## Controlling the band gap of ZnS (wurtzite) with the pressure

Using FLEUR with PBEsol, we search for the pressure at which the band gap of ZnS (wurtzite) equals 2.29 eV to within 0.02 eV. Calculations can be run only at the settings 0, 2.5, 5 and 7.5 GPa.

At 0 GPa, the first calculation yields 2.16 eV. Since the first run sat at an extreme setting and gave too low a value, only one direction is left to search. The next run used 2.5 GPa. It gave 2.30 eV. The result is within the tolerance of the target value, so no further runs are needed. In total the search took two runs.